The question is which of 12 crystals that contain mercury reaches a Debye temperature of 152.6 K, with a tolerance of 2.0 K. PET-OMAD-S calculations in UPET 0.3.1 test one candidate at a time.

Each candidate comes with a known mean atomic mass:

```
candidate           mean atomic mass (u)
HgTe (rock salt)                     164
Li2HgSnSe3S (Cm)                      75
LiHg (CsCl type)                     104
MgCdHgTe3 (Imm2)                     120
HgS (wurtzite)                       116
MgHg2N2 (P-3m1)                       91
MgHg3Te2S2 (P3m1)                    118
Zn2CdHgP2BrCl (Cm)                    78
Cs2HgO2 (I4/mmm)                     100
HgPbTeS (P4/mmm)                     142
Hg2TeSe (R3m)                        152
Hg3TeSeS (Imm2)                      140
```

Earlier results for crystals that contain mercury show that those with a higher mean atomic mass mostly have a lower Debye temperature, and this guides the choice.

MgCdHgTe3 comes first. Its Debye temperature is 136.6 K.

Since the value is too low, LiHg follows, with its lower mean atomic mass of 104 u. The result is 166.7 K.

A straight line through the last two results puts the target at a mean atomic mass of about 111 u. Of those left, HgS comes nearest (116 u), and it gives 151.4 K.

It is therefore the crystal that was sought, and no further candidates need checking.